The aim is to find the strain along [0001] under uniaxial stress for which InAlN2 (P3m1) has a mean nearest-neighbour distance of 1.9801 Å, to within 0.0010 Å. Calculations with PBE, carried out in GPAW 26.7.0, serve this purpose. Results can be obtained at -1.5, 0, +1.5 and +3 %, and at no other settings.

The search begins at 0 %, where the result is 1.9879 Å.

It is known that stretching a crystal usually moves its atoms apart. As the value at this stage is too high, the search proceeds to -1.5 %, which gives 1.9807 Å. The target is thereby reached within the tolerance, and the search closes after two runs.